This part searches for a value of the strain along [0001] under uniaxial stress that brings the maximum zone-centre phonon frequency without LO shift of ZnSiN2 (P3m1) to 995 cm⁻¹. Results within 2 cm⁻¹ count as a match. The method is PET-OMAD-S, and the program is UPET. Results can be computed for -1, -0.5, 0, +0.5 and +1 %, but not for any other setting.

I started at 0 %. This gives 1004 cm⁻¹. The first result is too high. It is not yet clear which way to go. To find out, a run at +1 % follows. It gives 990 cm⁻¹.

I drew a straight line through the last two results. It meets the target at about +0.64 %. The nearest setting is +0.5 %, which gives 996 cm⁻¹. The target of 995 cm⁻¹ is met within the tolerance. The search took three runs.